### Looking through crystals of space group Cmmm for the right electron mean free path at 300 K

The search ran over 14 crystals of space group Cmmm, looking for an electron mean free path at 300 K of 9.5 nm within 1.0 nm. Candidates were calculated one after another with r2SCAN in the unnamed code. From earlier calculations we already had the Fermi velocity of each candidate, listed below.

| candidate | mean Fermi velocity (×10⁵ m/s) |
|---|---|
| VW | 5.0 |
| Cu3Ag | 10.4 |
| Nb3Au | 4.7 |
| CuPt3 | 5.3 |
| NbCo2Mo | 4.4 |
| PdPt3 | 3.3 |
| CuAu3 | 11.4 |
| Nb3Pd | 4.8 |
| Pt3Rh | 3.4 |
| Cu3Rh | 4.1 |
| RuW | 4.9 |
| AgAu3 | 12.6 |
| TaW | 6.5 |
| NiCu3 | 4.8 |

For crystals of space group Cmmm, earlier results suggested that when the Fermi velocity was higher, the electron mean free path at 300 K was mostly longer too. That steered the choice. The search began with Cu3Ag, at 32.7 nm. With the result above the target, we chose Cu3Rh, which had a lower Fermi velocity at 4.1 ×10⁵ m/s, and got 10.1 nm. So this crystal was the one, and the search ended.